**Search among crystals that contain gallium for a given transverse speed of sound**

This search looks for a transverse speed of sound of 1.9 km/s, within 0.1 km/s, among 12 crystals that contain gallium. Each candidate is calculated in turn, using PET-OMat-S in UPET.

The table lists the mean nearest-neighbour distance of each candidate from earlier calculations.

| candidate | mean nearest-neighbour distance (Å) |
|---|---|
| Ga2InAs2P (I-4m2) | 2.4891 |
| AlGaBAs3 (P3m1) | 2.2884 |
| Al3GaSbAs2P (Cm) | 2.4721 |
| Cr3Ga2Mo3 (R32) | 2.4544 |
| GaIn2As2P (Immm) | 2.6938 |
| GaIn2N3 (P3m1) | 2.0707 |
| Ga4Ag2As2Se3S (C2) | 2.4650 |
| Ga3Ge2 (P4/mbm) | 2.7232 |
| GaIn5As6 (Cm) | 2.6012 |
| Ga2InBi3 (I-4m2) | 2.8387 |
| Al4GaB7N12 (P3m1) | 1.6266 |
| AlGa5In2As8 (Cm) | 2.5104 |

Among crystals that contain gallium, a larger mean nearest-neighbour distance mostly goes with a lower transverse speed of sound. Earlier results show this, and the search uses it. First candidate: Ga2InBi3. Result: 1.5 km/s. Too low. We pick a candidate with a smaller mean nearest-neighbour distance, Ga3Ge2 (2.7232 Å). The result is 1.7 km/s. By a straight line through the last two points, the target lies at a mean nearest-neighbour distance near 2.6077 Å. We pick GaIn5As6, with 2.6012 Å. It gives 2.2 km/s. Linear estimate: a mean nearest-neighbour distance of about 2.6744 Å. Nearest remaining candidate: GaIn2As2P (2.6938 Å). Result: 2.0 km/s. This crystal is the match. The search took four runs.